At which pressure does the mean nearest-neighbour distance of BaZrAl2O6 (P4/mmm) come to 1.9973 Å, within 0.0020 Å? This is answered with calculations in VASP 6.6.1, using LAK. The available settings are limited to 0, 5, 10 and 20 GPa.

The search starts at 0 GPa. The result is 2.0118 Å. The last value was too high. It is known that pressure usually brings the atoms closer together. We therefore try 5 GPa. With this setting the result is 1.9978 Å. That meets the target of 1.9973 Å. No further runs are needed.